This entry determines the pressure at which BaClF (P4/nmm) attains a linear thermal expansion coefficient at 300 K of 18.6 ×10⁻⁶/K, within a tolerance of 0.5 ×10⁻⁶/K. The calculations use PBEsol and were run in Quantum ESPRESSO. Calculations can be performed only at the following settings: 0, 1.5, 3 and 6 GPa.

The first run, at 0 GPa, gives 21.9 ×10⁻⁶/K. A value that is too high at the extreme setting used first confines the search to one side. Accordingly, the next run is made at 1.5 GPa and gives 18.4 ×10⁻⁶/K. This result agrees with the target of 18.6 ×10⁻⁶/K within the tolerance, and the search ends after two runs.